The aim was to find the share of Rb replaced by K at which CsRb3I2Br2 (I4/mmm) attained a lattice parameter a of 7.4276 Å within 0.0080 Å. Calculations were performed with PBE in VASP 6.6.1. Only the settings 0, 33.3, 66.7 and 100 % were available for the calculations.

The search began at 100 %, which gave 7.2767 Å. Since the opening run at an outermost setting fell short of the target, the search continued on the one remaining side, with 66.7 %, which yielded 7.3158 Å. Since the last change was in the correct direction but too small, we continued to 33.3 % and obtained 7.3923 Å. Continuing in the same direction beyond the last setting, a run at 0 % gave 7.4268 Å. This value fell within the tolerance, so the search was concluded after four runs.